Using PET-OMat-S in UPET, we calculate the transverse speed of sound of 11 crystals that contain niobium one at a time until one reaches 4.77 km/s, within 0.10 km/s. For each candidate, the table below lists the volume per atom obtained in earlier calculations.

```json
[
  {"candidate": "NbIr3", "structure": "Cu3Au type", "volume per atom (Å³)": 15.2},
  {"candidate": "ZrNb2CN2", "structure": "I4/mmm", "volume per atom (Å³)": 11.6},
  {"candidate": "Nb5Cr4W", "structure": "P4/mmm", "volume per atom (Å³)": 15.4},
  {"candidate": "NbMnB", "structure": "P-62m", "volume per atom (Å³)": 11.2},
  {"candidate": "TaNb3P4", "structure": "Pmm2", "volume per atom (Å³)": 16.1},
  {"candidate": "TaNbW2", "structure": "Cmm2", "volume per atom (Å³)": 17.1},
  {"candidate": "HfNb2Mo3N6", "structure": "P-62m", "volume per atom (Å³)": 10.7},
  {"candidate": "TiNbCo8W2", "structure": "P3m1", "volume per atom (Å³)": 12.2},
  {"candidate": "TaNb2VN4", "structure": "P-6m2", "volume per atom (Å³)": 10.5},
  {"candidate": "Ta3NbN4O4", "structure": "Cm", "volume per atom (Å³)": 13.8},
  {"candidate": "HfNb2WO8", "structure": "C2/m", "volume per atom (Å³)": 12.6}
]
```

Among crystals that contain niobium, a larger volume per atom has mostly gone together with a lower transverse speed of sound in earlier results, and the search makes use of this.

The search starts with TaNbW2, whose transverse speed of sound is found to be 2.14 km/s.

As the value is too low, the next candidate should have a smaller volume per atom. For HfNb2Mo3N6, with 10.7 Å³, the calculation gives 4.43 km/s.

Since the value is too low, we move to a crystal with a smaller volume per atom, namely TaNb2VN4 at 10.5 Å³. Its result is 4.73 km/s.

This crystal is therefore the one being looked for, and the search stops.